Which of 11 crystals of space group Cm has an effective electron mass of 0.37 mₑ, within 0.01 mₑ? The effective electron mass is computed one candidate at a time with LDA in SIESTA 5.4.2. The crystal structures used here were relaxed with PBE first.

The band gap of every candidate is already known from previous calculations:

| candidate | band gap (eV) |
|---|---|
| Mg2ScGa3O8 | 2.39 |
| AlGaSbAs | 0.30 |
| ScAlIn2N4 | 1.22 |
| AlGaIn2O6 | 1.16 |
| AlGa3O6 | 2.26 |
| HfZnO3 | 2.84 |
| MgHfO3 | 3.49 |
| Mg2Cd3HgTe6 | 0.70 |
| Sc2AlIn3N6 | 1.10 |
| YSc2AlN4 | 0.32 |
| AlIn3O6 | 0.84 |

For crystals of space group Cm, previous calculations show band gap and effective electron mass mostly rising together: a larger band gap, a larger effective electron mass. The choice follows from that. First candidate AlGaIn2O6, result 0.19 mₑ. As the value fell short of the target, ScAlIn2N4, whose band gap is larger at 1.22 eV, was calculated next and gave 0.18 mₑ. That went against the rule of thumb: ScAlIn2N4 is further from the target, so more than the band gap matters. As the value fell short of the target, AlGa3O6, whose band gap is larger at 2.26 eV, was calculated next and gave 0.26 mₑ. Fell short. Next, Mg2ScGa3O8, whose band gap is larger at 2.39 eV, gives 0.29 mₑ. As the value fell short of the target, HfZnO3, whose band gap is larger at 2.84 eV, was calculated next and gave 0.37 mₑ. That is the one, so no further candidates need to be checked.